Finding the strain along [100] under uniaxial stress that gives Si3Ge (P2/m) a chosen minimum direct gap

Here the task is to find the strain along [100] under uniaxial stress that brings the minimum direct gap of Si3Ge (P2/m) to 0.906 eV, with a tolerance of 0.005 eV. The runs are done with HSE06@PBE in GPAW. I should add that the structures themselves were relaxed earlier with PBE, not with the method used for these values. Runs are possible at -1, -0.5, 0, +0.5 and +1 %, and at no other settings.

To start, I take 0 % and get 0.964 eV.

Too high, then. I do not yet know which way to move, so I try -1 %, which gives 0.909 eV. That is within the tolerance, so I stop here.